This section searches 9 crystals of 5 elements for one whose effective electron mass equals 0.198 mₑ, allowing a deviation of 0.010 mₑ. Each candidate is calculated separately in VASP with PBEsol. Values of the minimum direct gap, obtained in earlier calculations, are available for all candidates and are given below.

```
candidate,structure,minimum direct gap (eV)
KLaZrSnO6,I-4,3.831
Cs2Ag2SiGeO6,C2,1.631
ZnCu2SiSeS3,Cm,1.029
Al5In3Sb4As2P2,Cm,0.455
BaGaBO3F2,P6_3/m,5.539
ZnAl3GaCdO8,R3m,2.816
Zn2Cu4SiGeS8,C2,0.909
KLaTaBiO6,P4mm,1.511
BaLiTiNbO6,F-43m,1.668
```

The choice of candidates draws on earlier results for crystals of 5 elements, which indicate that a larger minimum direct gap mostly goes together with a larger effective electron mass. The search begins with BaGaBO3F2, for which the calculation gives 0.486 mₑ. This value is too high, so a crystal with a smaller minimum direct gap is considered next: ZnAl3GaCdO8, whose minimum direct gap is 2.816 eV. It gives 0.294 mₑ. Drawing a straight line through the two most recent results, the target corresponds to a minimum direct gap of roughly 1.455 eV. Among the candidates left, KLaTaBiO6, with 1.511 eV, lies closest, and its calculation gives 0.445 mₑ. Against the expected tendency, KLaTaBiO6 takes the value further from the target. Evidently, the minimum direct gap does not determine the outcome on its own. To lower the result, a candidate with a smaller minimum direct gap is selected, namely Zn2Cu4SiGeS8 (0.909 eV). It yields 0.196 mₑ. This crystal is therefore the one that was sought, and the search ends after four runs.